### The minimum direct gap of crystals that contain potassium and the search for a target value

Among 8 crystals that contain potassium, one with a minimum direct gap of 4.3 eV, within 0.1 eV, is sought. Candidates are calculated one at a time with HSE06@PBE in GPAW 26.7.0. The crystal structures were relaxed beforehand with PBEsol. The table gives the mean atomic mass, already known, for every candidate.

```
candidate	mean atomic mass (u)
K2Be2SbAs (P-6m2)	48.8
KLiTe (P4/nmm)	57.9
K2Se3 (Cmc2_1)	63.0
KNbO3 (P4mm)	36.0
K3TeF (Pm-3m)	52.8
K4HgP2 (R-3m)	59.8
K2PtC2 (P-3m1)	59.5
K2NbBiO6 (R3)	47.6
```

Earlier results for crystals that contain potassium link mean atomic mass and minimum direct gap: where the mean atomic mass is higher, the minimum direct gap is mostly smaller. This rule guides the search.

The search starts with K2Se3, which gives 1.5 eV. Since the value is too low, K2NbBiO6 follows, with its lower mean atomic mass of 47.6 u. The result is 2.7 eV. The result is too low. Next is KNbO3, whose mean atomic mass is lower at 36.0 u, and it gives 4.3 eV. Its result matches the target of 4.3 eV within the tolerance, and the search stops after three runs.